## Minimum direct gap of crystals of space group Pm that contain phosphorus: screening for a target value

One candidate at a time, r2SCAN calculations in the unnamed code are used to find which of 10 crystals of space group Pm that contain phosphorus reaches a minimum direct gap of 2.225 eV, to within 0.080 eV. From earlier calculations, the formation energy is available for every candidate. These values are tabulated below.

<table>
<tr><th>candidate</th><th>formation energy (eV/atom)</th></tr>
<tr><td>TaNbP2O10</td><td>-2.2470</td></tr>
<tr><td>Al2In2As3P</td><td>-0.5021</td></tr>
<tr><td>GaIn2BP4</td><td>-0.1588</td></tr>
<tr><td>Al7GaP8</td><td>-0.7135</td></tr>
<tr><td>Ga7BP8</td><td>-0.4520</td></tr>
<tr><td>AlGa2As2P</td><td>-0.5354</td></tr>
<tr><td>Ga4SbAsP2</td><td>-0.3661</td></tr>
<tr><td>Ta2NbPO10</td><td>-2.6159</td></tr>
<tr><td>Ga2AsP</td><td>-0.4865</td></tr>
<tr><td>Zr2As3PS12</td><td>-0.6440</td></tr>
</table>

Among crystals of space group Pm that contain phosphorus, earlier results indicate that a higher formation energy mostly goes with a smaller minimum direct gap. The choice of candidates was guided by this.

The first candidate is Al2In2As3P. Its minimum direct gap comes out as 1.285 eV. To raise the value, TaNbP2O10 is calculated (formation energy -2.2470 eV/atom, lower): 2.439 eV. To bring the value down, Al7GaP8 is calculated (formation energy -0.7135 eV/atom, higher): 2.190 eV. This result meets the target of 2.225 eV, so the crystal sought has been found, after three runs.